Task: find the pressure at which the lattice parameter c of MgCdSnO3 (P4mm) reaches 10.3963 Å within 0.0300 Å, using CHGNet 0.3.0+D3(BJ) calculations in the chgnet package. The calculations can be run at 0, 2, 4 and 6 GPa and at no other setting.

The run at 0 GPa comes out at 10.5886 Å. Pressure usually shortens the lattice parameters. With the value too high, the search moves to 2 GPa, which gives 10.3794 Å. This matches 10.3963 Å within the tolerance. The search ends after two runs.